Finding a crystal with a given density among crystals that contain silicon

The question was which of 11 crystals that contain silicon has a density of 3.304 g/cm³, within 0.200 g/cm³. The density was calculated with PET-OMAD-S in UPET, for one candidate at a time.

For each candidate, the mean atomic mass, which was known beforehand, is given in the following table.

```
candidate     structure  mean atomic mass (u)
Si13Ge              R3m                  31.3
Si11Sn               Cm                  35.6
ZrHfSi2          P2_1/c                  81.5
Si3Sn2             Imm2                  64.3
TiTaSi4            F222                  56.9
Ru3Si2            P-3m1                  71.9
ZrHfSi2          Pmc2_1                  81.5
AlAgSiTe2Se2         C2                  82.3
WSiC2            Pmn2_1                  59.0
Si5Sn             P-3m1                  43.2
BaAl2Si2           Pnma                  49.5
```

Earlier results for crystals that contain silicon show that those with a higher mean atomic mass mostly have a higher density, and this was used to guide the choice of candidates.

1. First, Si3Sn2 was calculated, with a result of 4.226 g/cm³.
2. Too high a result was obtained, and the next candidate, TiTaSi4, was picked for its lower mean atomic mass of 56.9 u. Its result is 6.704 g/cm³.
3. For TiTaSi4, the result went the wrong way, which shows that the mean atomic mass does not decide everything. The search was continued from there. To bring the result down, Si13Ge was taken next, as its mean atomic mass of 31.3 u is lower. It gave 2.570 g/cm³.
4. From a straight line through the last two results, a mean atomic mass of about 35.8 u would be needed. Si11Sn, with 35.6 u, is the closest of those left and gave 2.814 g/cm³.
5. A linear estimate from the last two results places the target at a mean atomic mass of about 44.2 u. The nearest remaining candidate is Si5Sn, at 43.2 u, which gave 3.241 g/cm³.

This lies within the tolerance, and the search was stopped after five runs, with this crystal as the result.